The question is at which share of Se replaced by S the lattice parameter b of Ge2Sn2TeSe3 (Pm) reaches 4.09 Å, within 0.01 Å. I answered it with rev-vdW-DF2 calculations in Quantum ESPRESSO. The setup allows runs at 0, 33.3, 66.7 and 100 % and at no other settings.

At 66.7 %, the first run gives 3.99 Å. Since the result is too low and a single run shows no direction, I ran 33.3 % next. It gives 4.05 Å. Drawing a straight line through the last two results puts the target near 11 %. I ran the nearest setting, 0 %, and got 4.09 Å. The result is within the tolerance. The search is finished after three runs.